Using SevenNet-l3i5 in SevenNet 0.13.0, we look for the share of Ge replaced by Hf that brings the maximum zone-centre vibration frequency of SiGe5N8 (R-3m) to 780.62 cm⁻¹, within 5.00 cm⁻¹. The set of possible runs is fixed: 40, 60, 80 and 100 %.

We start at 60 %, which gives 800.42 cm⁻¹.
Too high, then, and with one run there is no telling which direction helps. A run at 40 % follows and yields 834.46 cm⁻¹.
A straight line through the last two runs reaches the target at about 72 %. The nearest available setting is 80 %, which gives 780.60 cm⁻¹.
The result lies within the tolerance, which ends the search after three runs.